Among 14 films with (110) faces, a crystal with a surface energy of 2.041 J/m² is sought, with a tolerance of 0.070 J/m². Each candidate is calculated in turn, using PET-MAD-S 1.6 in UPET.

Earlier calculations provide the mean nearest-neighbour distance of the candidates. The following table summarises them.

```
candidate,crystal structure,film,mean nearest-neighbour distance (Å)
ZnO(110),rock salt,7.5 Å,2.052
Ba4P2O(110),Cmce,9.7 Å,2.792
CsCl(110),rock salt,14.6 Å,3.399
AgSn2(110),I4/mmm,6.8 Å,2.901
K(110),bcc,14.9 Å,4.598
YScN2(110),P4/mmm,9.5 Å,2.238
ZnNi(110),P4/mmm,11.5 Å,2.457
VAl(110),P4/mmm,11.3 Å,2.609
Al2Pt(110),antifluorite,10.5 Å,2.500
InAlN2(110),I-42d,5.0 Å,1.882
YRh(110),CsCl type,4.8 Å,2.732
Cs2SnCl6(110),Fm-3m,3.7 Å,2.679
GaB2As3(110),Cmc2_1,16.1 Å,2.124
TiZn(110),CsCl type,10.9 Å,2.682
```

Within films with (110) faces, earlier results show a trend. Those whose mean nearest-neighbour distance is larger mostly have a surface energy that is lower. This trend guides which candidate is taken next.

1. The search starts with K(110), which gives 0.114 J/m².
2. A result that is too low calls for a smaller mean nearest-neighbour distance. The candidate Ba4P2O(110) has 2.792 Å. It yields 0.622 J/m².
3. Since the result is too low, InAlN2(110) is chosen next for its smaller mean nearest-neighbour distance of 1.882 Å. It yields 1.980 J/m².

The result meets the target of 2.041 J/m² within the tolerance. This crystal is the one sought, and the search ends after three runs.